The aim is to find the thickness of a film with (110) faces at which AgGaS2 (I-42d) has a band gap of 1.886 eV, to within 0.020 eV. The runs use r2SCAN in VASP 6.6.1. Only the settings 6, 10, 14 and 18 Å are available, so the search is limited to these values.

The first run, at 14 Å, gives 2.000 eV. Too high so far. To learn which way to move, we add a run at 6 Å, which gives 2.367 eV.

Wrong direction. Going to the other side, at 18 Å, gives 1.886 eV. This meets the target of 1.886 eV within the tolerance. The search is complete.